Which of 12 crystals that contain bromine has a mean nearest-neighbour distance of 2.66 Å, within 0.03 Å? The mean nearest-neighbour distance was calculated for one candidate at a time with PBE+D3(BJ) in Quantum ESPRESSO.

For every candidate, the mean atomic mass is known beforehand and given below.

| candidate | structure | mean atomic mass (u) |
|---|---|---|
| Hg2PBr | R3m | 128.0 |
| Cd2BrCl3 | Fmm2 | 68.5 |
| BeBrCl | Ima2 | 41.5 |
| CuAu2Br2Cl | P3m1 | 108.8 |
| SbBr3 | R-3 | 90.4 |
| SnPbBr6 | R3 | 100.7 |
| Br2Cl3F3 | Cm | 40.4 |
| LaBr2 | P6_3/mmc | 99.6 |
| Al2PBr | R3m | 41.2 |
| CdHgI2Br2 | P-4m2 | 121.1 |
| CdSnBr6 | R3 | 88.8 |
| RbNaBr2O8 | R3m | 33.0 |

Earlier results for crystals that contain bromine show that those with a higher mean atomic mass mostly have a larger mean nearest-neighbour distance. This tendency guides the choice of the next candidate.

For LaBr2, the first candidate, the calculated mean nearest-neighbour distance is 3.03 Å. As the result exceeds the target, the search moves to a lower mean atomic mass. The next candidate, Cd2BrCl3 (68.5 u), yields 2.52 Å. As the result falls short of the target, the search moves to a higher mean atomic mass. The next candidate, CdSnBr6 (88.8 u), yields 2.67 Å. This is the crystal that was looked for, and the search concludes after three runs.